We looked among 11 sheets that contain sulfur for one whose interlayer binding energy came to 0.310 J/m², within 0.006 J/m², calculating one candidate after another with PET-MAD-S 1.6+D3(BJ) in UPET. For each candidate, the layer spacing was known from previous calculations. These values are collected in the following table.

```
candidate                            form  layer spacing (Å)
Bi2S3         parallel, S over a deeper S               9.23
GaInS2          parallel, S over a hollow               7.93
HfSeS                 parallel, S over Hf               6.11
In2SeS      turned 180°, Se over a hollow               8.19
As2Te2S              parallel, Te over As               9.81
WS2                    parallel, S over S               6.63
BiSbS3                 parallel, S over S              10.10
GaInSeS         parallel, S over a hollow               8.06
PtS2       turned 180°, S over a deeper S               5.25
HfS2               turned 180°, S over Hf               5.93
Bi2Te2S           turned 180°, Te over Te              11.09
```

The choice of candidates drew on a pattern seen earlier in sheets that contain sulfur: where the layer spacing was larger, the interlayer binding energy was mostly lower.

The calculation for Bi2Te2S, the first candidate, gave 0.185 J/m².

Since the value was below the target, GaInSeS was tried next, with a smaller layer spacing of 8.06 Å. The result was 0.301 J/m².

A straight line through the last two results put the target at a layer spacing of about 7.82 Å. Of the remaining candidates, GaInS2 came nearest, with 7.93 Å, and it gave 0.302 J/m².

That was too low, so the next candidate had a smaller layer spacing: WS2, with 6.63 Å. It gave 0.309 J/m².

This was the crystal in question, since its value lay within the tolerance of the target.